Ti2AlMoC2 (P6_3mc): finding the pressure that gives the wanted volume per atom

This page records a search for the pressure that brings the volume per atom of Ti2AlMoC2 (P6_3mc) to 12.05 Å³ (tolerance 0.02 Å³), using PBE in SIESTA 5.4.2. Runs are possible at 0, 2.5, 5 and 7.5 GPa and at no other settings.

The first run, at 2.5 GPa, gives 12.37 Å³. The result so far is too high. Since pressure lowers the volume per atom, I moved to 7.5 GPa, which gives 12.06 Å³. This lies within the tolerance, which ends the search after two runs.